At what biaxial strain in the (001) plane does the in-plane stress of La3BePS4 (P-43m) come to -0.831 GPa, within 0.200 GPa? To find out, calculations were run with PBEsol in VASP. Calculations are available only at the settings -2, -1, +1 and +2 %.

At +1 %, the first calculation yields 0.918 GPa. It is established that more stretching needs more tensile stress. Since the value so far is too high, the search moved to -2 %, where the calculation gave -1.974 GPa. From the last two runs, a linear estimate puts the target at roughly -0.8 %. At -1 %, the nearest setting available, the result is -0.960 GPa. This is close enough to the target of -0.831 GPa, and the search stops.